Transverse strain of AgBiPCl (Pmn2_1) as a function of strain along [100] under uniaxial stress

For AgBiPCl (Pmn2_1), the strain along [100] under uniaxial stress is sought at which the transverse strain equals 0.533 %, with a tolerance of 0.050 %. The values are obtained from calculations with PBE+D3(BJ) in the unnamed plane-wave code. Results can be obtained at -1.5, -0.75, +0.75 and +1.5 %, and at no other settings.

The search begins at +0.75 %, where the result is -0.249 %.

The result so far is too low. The relation that a crystal that is stretched in one direction usually shrinks across it determines the side on which the search continues, and the calculation at -1.5 % yields 0.529 %.

This agrees with the target within the tolerance, so no further calculation is required.